Among 14 single layers, we want one whose electron affinity comes to 6.21 eV, within 0.20 eV. The calculations use LDA in SIESTA, one candidate at a time. Here is the band gap for each candidate, as found in earlier calculations:

```
candidate  band gap (eV)
CuI                 2.51
PbSe                1.22
KI                  4.51
HfSe2               0.43
Ga2S3               0.36
Cu2WS4              1.69
SnS2                1.39
BaIn2Te4            0.55
Zn3NiBr8            0.69
ZnH2O2              2.70
SnO2                2.67
Sc2Pb2S5            0.43
SnSe2               0.72
Ge2SeS              1.06
```

To choose well, we use what earlier results show for single layers, namely that a larger band gap mostly comes with a smaller electron affinity.

The first candidate is SnO2, which gives 5.98 eV.

To bring the value up, we go to a crystal with a smaller band gap: CuI, at 2.51 eV. This gives 2.11 eV.

Here the rule of thumb fails, since CuI gives a value further from the target. The band gap is not all that matters, so we keep searching. We are below the target, which points to a smaller band gap. The next candidate is Ga2S3, with a band gap of 0.36 eV, and it gives 6.15 eV.

This is the one we were after, with the target of 6.21 eV met, and the search ends after three runs.